## Strain along [0001] under uniaxial stress and the volume per atom of Al2GaAs2P (P3m1)

The task is to find the strain along [0001] under uniaxial stress at which Al2GaAs2P (P3m1) has a volume per atom of 21.80 Å³, to within 0.02 Å³. Calculations with r2SCAN, run in VASP 6.6.1, are used for this. Only the settings -1.5, -0.75, 0, +0.75 and +1.5 % can be computed.

The search starts at 0 %. The result there is 22.00 Å³. Result so far: too high. Physical basis for the next step: stretching a crystal usually gives it more volume. Next setting: -1.5 %, giving 21.80 Å³. The target is reached within the tolerance after two runs, and the search ends here.